**Control of the product of resistivity and mean free path of HfRh3 (Cu3Au type) by the biaxial strain in the (001) plane**

At which biaxial strain in the (001) plane does the product of resistivity and mean free path of HfRh3 (Cu3Au type) reach 7.440 ×10⁻¹⁶ Ω m², within 0.040 ×10⁻¹⁶ Ω m²? r2SCAN calculations in the unnamed code answer this. Calculations are available only at the following settings: -3.6, -2.4, -1.2 and 0 %.

Starting at -1.2 %, the value comes out as 7.343 ×10⁻¹⁶ Ω m². A second run is needed to find the direction, since the value is too low. At 0 % it gives 7.522 ×10⁻¹⁶ Ω m². Between the adjacent settings -1.2 % and 0 % the result passes through 7.440 ×10⁻¹⁶ Ω m², but neither setting gives a value within the tolerance. The best available choice is 0 %, at 7.522 ×10⁻¹⁶ Ω m². The target would be reached at about -0.5 % on a straight line between the two results.